Adjusting share of Mg replaced by Al in Mg (hcp) until the volume per atom matches the target

Goal: a volume per atom of 19.6 Å³ for Mg (hcp), within 0.3 Å³, by tuning the share of Mg replaced by Al. Calculations: PBEsol in VASP 6.6.1. I can only run the calculations at 0, 25, 50, 75 and 100 %.

First setting tried: 0 %. Result: 22.5 Å³. My starting point was already at the end of the range, and the result there was too high. That leaves only one direction to go, so the next run was 25 %, which gave 20.5 Å³. Closer, but not there yet. Going further in the same direction, 50 % gives 18.9 Å³. The search ends here. 19.6 Å³ lies between what 25 % and 50 % give, and there is nothing available between them. Both results are outside tolerance. Closest: 50 %, 18.9 Å³. Linear estimate for the target: about 39 %.

I list every run so far below, in the order in which it was made.

```json
[
  {"share replaced (%)": 0, "volume per atom (Å³)": 22.5},
  {"share replaced (%)": 25, "volume per atom (Å³)": 20.5},
  {"share replaced (%)": 50, "volume per atom (Å³)": 18.9}
]
```